The target is a mean nearest-neighbour distance of 2.560 Å for TiCu (P4/nmm), with a tolerance of 0.003 Å. We vary the shear strain between [100] and [001] and calculate each setting with r2SCAN in the unnamed plane-wave code. We can run the calculation at 0, +1.5, +3 and +4.5 %, and at no other setting.

At 0 %, the first calculation gives 2.581 Å. Because the first run already sat at the end of the range and came out too high, every remaining setting lies on one side of it. We therefore continued with +3 % and obtained 2.551 Å.

A straight line through the last two runs reaches the target at about +2.1 %. The nearest available setting is +1.5 %, which gives 2.566 Å. This search finds no suitable setting. The results for +1.5 % and +3 % lie on opposite sides of 2.560 Å, and neither is within the tolerance. The nearer is +1.5 %, at 2.566 Å. If the result changes linearly between them, the target corresponds to about +2.1 %.